Calculations with PBE in the unnamed code are used to find the isotropic strain at which the pressure of Al2Cu (I4/mcm) comes to -11.3 GPa, within 0.7 GPa. Only the settings -3.49, +4.31, +4.43 and +5.84 % are available for the runs.

A first run was made at +4.31 %, giving -9.4 GPa. With the value so far being too high, the search is moved towards +5.84 %, because compressing the lattice raises the pressure. This run gives -11.4 GPa. The result lies within the tolerance of the target, and no further runs are made. In total, two runs were required. The setting that would give exactly -11.3 GPa is estimated at about +5.764 % by interpolation between the runs.